Finding the biaxial strain in the (001) plane that gives YSc2In2N5 (Imm2) a chosen minimum direct gap

At which biaxial strain in the (001) plane does the minimum direct gap of YSc2In2N5 (Imm2) reach 0.780 eV, within 0.010 eV? Calculations with PBEsol in VASP answer this. Structural relaxation had been done earlier, with r2SCAN. For this question the available settings are -2, -1, 0, +1 and +2 %. No other values can be computed.

The result of the first run, at 0 %, is 0.938 eV. This lies above the target. To see which way the value moves, a second run is made at -2 %, which gives 0.781 eV. This is within the tolerance of the target, so the search ends after two runs.